The mean nearest-neighbour distance of crystals of space group P-4m2: a targeted search

This page records a search among 11 crystals of space group P-4m2 for a mean nearest-neighbour distance of 2.74 Å (tolerance 0.03 Å). Each candidate was calculated individually with PBEsol as implemented in VASP 6.6.1. The table below lists the mean atomic mass of each candidate, which is already known.

```
candidate,mean atomic mass (u)
ZnSnSe2,85.51
GaAlP2,39.66
NaAgHgTe2,117.33
InBN2,38.41
ZrHf3S8,73.60
ScZrNi3Ru3,76.93
AlGa7As8,69.65
Hf2CoPt3Si4,111.35
Lu2FeRuSi2,93.84
TlCuSnN2,82.93
TiTaC2,63.21
```

In earlier results for crystals of space group P-4m2, crystals with a higher mean atomic mass have mostly shown a larger mean nearest-neighbour distance. This observation is used to choose among the candidates. The value obtained for InBN2, the starting candidate, is 1.78 Å. The next candidate is NaAgHgTe2, selected for its higher mean atomic mass of 117.33 u, since the previous value was too low. Its result is 2.88 Å. Linear estimate from the last two points: target at a mean atomic mass of about 107.29 u. Closest remaining candidate: Hf2CoPt3Si4, at 111.35 u. Result: 2.44 Å. No untried candidate has a mean atomic mass in the range from 111.35 u to 117.33 u, which is where the results so far and the guiding rule place the wanted crystal. The search therefore stops here. The nearest value obtained was 2.88 Å, for NaAgHgTe2.